# Screening of crystals that contain molybdenum by effective hole mass

Which of 14 crystals that contain molybdenum has an effective hole mass of 1.122 mₑ, within 0.020 mₑ? Candidates were calculated one at a time with LDA in SIESTA 5.4.2.

Earlier calculations had already given the minimum direct gap of every candidate. These values are listed below.

```
candidate          minimum direct gap (eV)
W3MoS8 (Imm2)                        1.520
Mo2Se3S (P3m1)                       1.267
Mo4TeSe6S (Pm)                       1.007
MoSe2 (P6_3/mmc)                     1.484
W3MoSe2S6 (Imm2)                     1.264
Mo2TeSe3 (P3m1)                      1.081
Mo4Te2Se3S3 (Pm)                     1.053
MoTeSe (P6_3mc)                      1.278
WMoS4 (Cm)                           1.598
W3MoTe2Se6 (P3m1)                    1.194
Mo4Te3Se5 (Pm)                       0.888
WMo3S8 (Imm2)                        1.515
MoSe2 (R3m)                          1.567
W2MoSe3S3 (Cm)                       1.357
```

The candidates were ordered using earlier results for crystals that contain molybdenum: in those, a larger minimum direct gap mostly meant a smaller effective hole mass.

1. The calculation for Mo4Te2Se3S3, taken first, gave 1.154 mₑ.
2. This was too high, so a crystal with a larger minimum direct gap came next: Mo2TeSe3, whose minimum direct gap was 1.081 eV. It gave 1.115 mₑ.

That result was within the tolerance, and the search among the crystals ended with this one.